The task is to find, among 12 crystals that contain gallium, one with a mean nearest-neighbour distance of 2.4371 Å, to within 0.0300 Å. Each candidate needs its own PET-OMAD-S calculation in UPET. The mean atomic mass is known for all candidates and appears in the following table.

\begin{tabular}{lrr}
\hline
candidate & structure & mean atomic mass (u) \\
\hline
Ga4InBN6 & Cm & 40.7 \\
GaIn3Sb2As2 & Cm & 100.9 \\
Sc4AlGaN6 & P4/nmm & 30.0 \\
AlGa4Sb4N & R3m & 80.7 \\
La6MgGa & P4/mmm & 115.9 \\
Ga2SbN & P3m1 & 68.8 \\
Ga2In2SbAs3 & Pmm2 & 89.5 \\
YAlGaInN4 & Cm & 44.6 \\
Ga7Sb3As4 & R3 & 82.4 \\
GaInS3 & C2/m & 56.1 \\
Ti6GaSiB & P-6 & 44.0 \\
Ga5SbAs2P2 & R3m & 68.2 \\
\hline
\end{tabular}

Among crystals that contain gallium, those with a higher mean atomic mass mostly have a larger mean nearest-neighbour distance in earlier results, and this guides our choice.

First you compute Ga7Sb3As4 and get 2.4972 Å. The value is too high. Next is AlGa4Sb4N, whose mean atomic mass of 80.7 u is lower, and the result is 2.4278 Å. That matches the target of 2.4371 Å, and the search ends after two runs.